Among 10 crystals that contain fluorine, we look for a density of 13.1 g/cm³ within 0.3 g/cm³, computing each candidate with PBE in VASP 6.6.1.

The following table gives the known mean atomic mass of each candidate:

```
candidate        mean atomic mass (u)
ScTa3F (P4mm)                     121
Ta2F (R-3m)                       127
Zr3MoF (Pm-3m)                     78
CdTeF6 (Fm-3m)                     44
MgCdF4 (P6/mmm)                    35
AlClF2 (I4/mmm)                    25
CaF (rock salt)                    30
SmF (Cmmm)                         85
LaNb2F3 (P-3m1)                    64
HoAuF4 (Cmmm)                      73
```

Earlier results indicate that, among crystals that contain fluorine, the density is mostly higher when the mean atomic mass is higher. We let this guide the search.

We start with ScTa3F. The calculation gives 10.9 g/cm³. To raise the result, we pick Ta2F, whose mean atomic mass is higher at 127 u. The calculation gives 12.9 g/cm³. The value meets the target of 13.1 g/cm³ within the tolerance, so this crystal is the one we want.